# Finding a match for a given change in volume per atom in point defects in crystals that contain arsenic

Which of these 15 point defects in crystals that contain arsenic has a change in volume per atom of 0.93 %, within 0.20 %? We calculate the change in volume per atom one candidate at a time, using PET-MAD-S 1.6+D3(BJ) in UPET.

Earlier calculations give the distance to the site's neighbours of each candidate:

| candidate | crystal structure | defect | mean distance to neighbours (Å) |
|---|---|---|---|
| AlGa4As2P3 | Imm2 | 25% Ge | 2.38 |
| In6As5P | C222 | Te-doped, cell of 24 atoms | 2.87 |
| TiZnAs2S8 | C2 | 6.25% P | 2.09 |
| Rb2Ca2SbAs | P4mm | 25% Ba, +1.5% biaxial strain in the (001) plane | 4.02 |
| In6As5N | P31m | Ga-doped, cell of 36 atoms | 1.97 |
| Al2Ga3As5 | Cm | C-doped, cell of 30 atoms | 2.01 |
| Ga3As2P | Imm2 | N-doped, cell of 30 atoms | 2.04 |
| Al3In2As5 | Imm2 | 10% Ge | 2.50 |
| Ga2In4As3P3 | P3m1 | 16.7% Se | 2.57 |
| Al5As3P2 | R3m | Te-doped, cell of 30 atoms | 2.66 |
| Al2Ga2Sb3As | Pm | 12.5% Pb | 2.83 |
| Al3Ga3Sb5As | Cm | Se-doped, cell of 24 atoms | 2.60 |
| Ga3AlAs4 | P-4m2 | 8.33% Sn, +1% biaxial strain in the (001) plane | 2.60 |
| AlGaSbAs | P3m1 | Se-doped, −2% biaxial strain in the (0001) plane, cell of 36 atoms | 2.54 |
| Ga5As3P2 | R3m | C-doped, cell of 40 atoms | 2.05 |

Guide for the choice: among point defects in crystals that contain arsenic, a larger distance to the site's neighbours has mostly come with a larger change in volume per atom in earlier results.

C-doped Ga5As3P2 is calculated first and gives −2.40 %.

The value falls short. A crystal with a larger distance to the site's neighbours should help. Al2Ga2Sb3As with 12.5% Pb, at 2.83 Å, gives 1.97 %.

A straight line through the last two results puts the target at a distance to the site's neighbours of about 2.64 Å. Of those left, Te-doped Al5As3P2 comes nearest (2.66 Å). It gives 1.90 %.

The result is above target. We move to a smaller distance to the site's neighbours and pick AlGa4As2P3 with 25% Ge (2.38 Å). Result: 1.03 %.

This is the crystal in question, and the search is done.